Using PET-OMat-S in UPET, we searched for the share of N replaced by C at which TaNbN2 (C2) has a lattice parameter c of 5.887 Å, within 0.005 Å. Only 0, 33.3, 66.7, 83.3 and 100 % are available as settings for the runs.

At 66.7 %, the result is 5.918 Å. Too high. The next run, at 0 %, shows which way to go: it gives 5.874 Å. From a straight line through the last two results, the target lies at about 20 %. At 33.3 %, the closest setting, the value is 5.888 Å. This meets the target within the tolerance. The search required three runs.

The table summarizes the runs described above in chronological order.

```
share replaced (%),c (Å)
66.7,5.918
0,5.874
33.3,5.888
```